Sought: the thickness of a film with (001) faces that gives MgF2 (rutile) a mean nearest-neighbour distance of 1.9450 Å, within 0.0030 Å. All runs were made with PBEsol in VASP 6.6.1. No settings other than 4.6, 7.6, 10.7 and 13.7 Å were considered in the calculations.

The value obtained in the first run, at 7.6 Å, is 1.9178 Å. This is too low, and the direction cannot be told from one run, so a second run is made at 10.7 Å, giving 1.9344 Å. The last step did not go far enough, although in the right direction. The next run is made at 13.7 Å, yielding 1.9445 Å. The target 1.9450 Å is thereby reached within the tolerance, and no further runs were made.